### Crystals of space group Pm screened for a given shear modulus

The shear modulus was to come to 26.88 GPa, within 4.00 GPa, for one of 12 crystals of space group Pm. The candidates were calculated singly with PET-MAD-S 1.6 in UPET 0.3.1.

Values of the mean nearest-neighbour distance from earlier calculations are given below for all candidates.

```
candidate     mean nearest-neighbour distance (Å)
Cs3RbBa4I12                                  3.53
ZrSi3Ge2N8                                   1.78
Si5SnC6                                      1.90
Al4GaInN6                                    1.91
Ta8CN7                                       2.01
AlIn5As5P                                    2.56
Zr5HfN4                                      2.28
SiGe18Pb                                     2.46
HfTiIr2Si4                                   2.41
Ga2In2SeS3                                   2.45
Al2Ga4SbP2N3                                 2.07
HfTi7Si8                                     2.48
```

Among crystals of space group Pm, earlier results had shown that the shear modulus was mostly lower where the mean nearest-neighbour distance was larger. The candidates were picked with this in mind.

HfTi7Si8 came first and gave a shear modulus of 94.45 GPa.

This was too high, so a crystal with a larger mean nearest-neighbour distance came next: Cs3RbBa4I12, whose mean nearest-neighbour distance was 3.53 Å. It gave 5.41 GPa.

The result was too low. Next came AlIn5As5P, with a smaller mean nearest-neighbour distance of 2.56 Å, which gave 27.56 GPa.

This one fell within the tolerance and was taken as the result of the search for 26.88 GPa.